Our target is a band gap of 1.035 eV, with a tolerance of 0.100 eV, somewhere among 10 crystals that contain nitrogen. We calculate the candidates one by one with LDA in SIESTA. All structures were first relaxed with PBEsol and then used as they were.

We already have the mean atomic mass for all candidates, as listed here.

```json
[
  {"candidate": "HfTi2N3 (P-3m1)", "mean atomic mass (u)": 52.71},
  {"candidate": "InBSbN (R3m)", "mean atomic mass (u)": 65.35},
  {"candidate": "Si3Ge3N8 (C2)", "mean atomic mass (u)": 29.59},
  {"candidate": "HfTa2Nb2N5 (I4/mmm)", "mean atomic mass (u)": 79.62},
  {"candidate": "InAlN2 (P3m1)", "mean atomic mass (u)": 42.45},
  {"candidate": "ScGa2B3N6 (Cm)", "mean atomic mass (u)": 25.07},
  {"candidate": "BN (wurtzite)", "mean atomic mass (u)": 12.41},
  {"candidate": "TaNbCrN3 (P3m1)", "mean atomic mass (u)": 61.31},
  {"candidate": "Hf3Si3N8 (Imm2)", "mean atomic mass (u)": 52.27},
  {"candidate": "Ni2BrN (P-4m2)", "mean atomic mass (u)": 52.82}
]
```

Earlier results for crystals that contain nitrogen show that those with a higher mean atomic mass mostly have a smaller band gap. This guides which candidate to try next.

The first candidate is ScGa2B3N6, and its band gap comes out as 2.402 eV. Too high, so we choose a higher mean atomic mass. The next candidate is InAlN2 (42.45 u), which gives 1.093 eV. Its result is within the tolerance, so the search stops here with this crystal as the answer.